# The volume per atom of Sb2Te3 (R-3m) as a function of biaxial strain in the (0001) plane, and where it meets the target

The aim here is a volume per atom of 32.699 Å³ for Sb2Te3 (R-3m), accurate to 0.020 Å³, and the setting to vary is the biaxial strain in the (0001) plane. All runs use PET-MAD-S 1.6+D3(BJ) in UPET 0.3.1. The calculations are limited to a fixed set of settings, namely -0.5, 0, +0.5 and +1 %, and no values in between are available.

The first run, at 0 %, gives 32.885 Å³. The value so far is too high. Since stretching a crystal usually gives it more volume, the next setting should lie on the side this indicates, and so we take -0.5 %, which gives 32.706 Å³. That meets the tolerance, and we can stop after two runs.